Picking out a crystal with the right Young's modulus from crystals of space group P-1 that contain oxygen

Which of these 10 crystals of space group P-1 that contain oxygen has a Young's modulus of 237 GPa, to within 10 GPa? To find out, we calculate the Young's modulus for one candidate at a time, using MACE-MPA-0 in MACE.

The following table gives one value per candidate: its formation energy, as found in earlier calculations.

| candidate | formation energy (eV/atom) |
|---|---|
| Hf2TiNbO8 | −3.289 |
| HfTiSn2O8 | −2.596 |
| ZrSi2GeO8 | −2.606 |
| TiSi2GeO8 | −2.597 |
| Sr5Sb3O12 | −2.395 |
| SiGeSn2O8 | −1.992 |
| CsKTl2O2 | −1.033 |
| Zr2SiSnO8 | −2.785 |
| CaCd3C4O12 | −1.733 |
| HfSi2GeO8 | −2.679 |

When we choose among the candidates, a pattern from earlier results helps. In crystals of space group P-1 that contain oxygen, those with a higher formation energy mostly have a lower Young's modulus.

We start with Sr5Sb3O12, whose Young's modulus comes out as 146 GPa. Too low, so next comes HfSi2GeO8 with a lower formation energy of −2.679 eV/atom, giving 360 GPa. A straight line through the last two results puts the target at a formation energy of about −2.516 eV/atom. Of the candidates left, HfTiSn2O8 comes nearest, with −2.596 eV/atom, and it gives 236 GPa. HfTiSn2O8 meets the target with 236 GPa. The search took three runs.